# Band gap among crystals of space group Pm

Here the candidates are 15 crystals of space group Pm, and the target is a band gap of 1.2 eV within 0.1 eV. We compute it with r2SCAN in the unnamed code for one crystal at a time. The structures used here were not relaxed with the same method: they had been relaxed with rVV10 beforehand. As a guide we use the mean atomic mass, known for all candidates and listed below.

| candidate | mean atomic mass (u) |
|---|---|
| WMo3O12 | 41.5 |
| CrMoO6 | 30.5 |
| Ge3SnSe3S | 75.7 |
| Ge4Sn4TeSe7 | 90.4 |
| HgSnTeSe | 131.5 |
| WMoTe4 | 131.7 |
| TiSnPb2S6 | 77.3 |
| Ge3SnSe2S2 | 69.8 |
| BiSbAs2O8 | 50.7 |
| ZrMo3Te8 | 116.7 |
| Mo3SnTe8 | 118.9 |
| Pb4S3O | 117.6 |
| Mo4Te3Se4S | 92.9 |
| Sn4Te3Se4S | 100.5 |
| MoTeO6 | 39.9 |

For crystals of space group Pm, earlier results suggest a simple rule: a higher mean atomic mass usually means a smaller band gap. We let this rule steer the search.

The first candidate is WMo3O12, and its band gap comes out as 1.7 eV. That is too high, so the next candidate has a higher mean atomic mass: BiSbAs2O8, with 50.7 u. It gives 3.6 eV. For BiSbAs2O8 the rule of thumb fails, since its result lies further from the target. Other factors besides the mean atomic mass matter, and the search continues. Because the result is too high, WMoTe4 is calculated next. Its mean atomic mass of 131.7 u is higher, and it yields 0.0 eV. A linear estimate from the last two points suggests a mean atomic mass near 104.7 u. The closest remaining candidate is Sn4Te3Se4S, at 100.5 u, which gives 0.0 eV. The result is below target, so Ge3SnSe2S2, with a lower mean atomic mass of 69.8 u, is next. It gives 1.2 eV. The search ends here, since this is the crystal we wanted.